Using PBE+D3(BJ) in the unnamed plane-wave code, we searched for the isotropic strain at which the volume per atom of Sb2Te3 (tetradymite) equalled 30.22 Å³ within 0.10 Å³. Runs could be carried out only at -4.25, -1.98, -1.77, -1.37 and 0 %, so the search was restricted to these settings.

We began at -1.77 % and obtained 29.85 Å³. At this stage the value was too low. It is known that a stretched lattice has more volume per atom. The search therefore continued with 0 %, and the result was 31.49 Å³. According to a straight line through the two latest points, the target lay near -1.37 %. A run at -1.37 %, as close to this as possible, gave 30.21 Å³. With the result inside the tolerance around the target of 30.22 Å³, the search finished after three runs.